### Screening films with (010) faces for a specified ionisation energy

The aim here is to identify, among 12 films with (010) faces, a crystal whose ionisation energy equals 7.389 eV within 0.200 eV. Candidates are calculated one after another with HSE06@PBE in GPAW 26.7.0. Prior to these calculations, all structures were relaxed with PBEsol.

The band gap of each candidate is known from earlier calculations and is listed below.

| candidate | crystal structure | film | band gap (eV) |
|---|---|---|---|
| Ga4SbAsP2(010) | Cm | 10.0 Å | 1.304 |
| Si3GeBr(010) | – | 13 Å, H-capped, Br at the surface | 1.067 |
| Si3GeSn2(010) | Imm2 | 8.3 Å, H-capped | 1.317 |
| PbCl2(010) | Pnma | 6.7 Å | 3.618 |
| SiO2(010) | Pna2_1 | 14.1 Å | 5.676 |
| Na2SO4(010) | Fddd | 12.2 Å | 6.134 |
| Si2Ge2Br(010) | – | 13 Å, H-capped, Br at the surface | 0.883 |
| Pb5SeS4(010) | Immm | 8.9 Å | 1.329 |
| SrCa3O4(010) | C2/m | 5.2 Å | 2.779 |
| HfSnO4(010) | P2_1/m | 5.2 Å | 3.519 |
| Ga3SbAs2(010) | Cc | 10.7 Å | 1.374 |
| SiGeO4(010) | Pc | 7.1 Å | 4.947 |

Among films with (010) faces, a larger band gap has in earlier results mostly gone together with a higher ionisation energy. The search draws on this tendency. The search begins with Si2Ge2Br(010), whose ionisation energy is calculated to be 5.502 eV. The result lies below the target. A candidate with a larger band gap is therefore selected, namely HfSnO4(010), at 3.519 eV, and its calculation yields 7.281 eV. This crystal is therefore the one sought, and the search ends.